A band gap of 0.85 eV, within 0.01 eV, is targeted for MoTeSe (R3m) by varying the share of Mo replaced by W. All runs were made in the unnamed plane-wave code with r2SCAN+D3(BJ). It should be kept in mind that calculations are possible at 0, 33.3, 66.7 and 100 % and at no other settings.

Starting at 66.7 %, the result is 0.95 eV. Because the value lies above the target and the direction is unknown after one run, a run at 33.3 % followed. It gives 0.89 eV. The linear estimate based on the last two points is about 11 %. Since 0 % is the nearest setting that can be used, it was run next and yields 0.82 eV. Between the adjacent settings 0 % and 33.3 %, the result passes through the target of 0.85 eV, but both values miss it by more than the tolerance. The best available setting is therefore 0 %, with 0.82 eV. A linear estimate puts the crossing at about 14 %.